Which pressure gives ReMoO5 (Cc) a volume per atom of 11.20 Å³ within 0.03 Å³? Runs with PBE in GPAW answer this. Only the settings 0, 2, 4 and 8 GPa are available for runs.

Run 1 at 0 GPa: 11.76 Å³. The value so far is too high. Since pressure lowers the volume per atom, the next setting is 2 GPa, which gives 11.61 Å³. A straight line through the last two runs reaches the target at about 7.5 GPa. The nearest available setting, 8 GPa, gives 11.18 Å³. The search is complete after three runs, as this result lies within tolerance.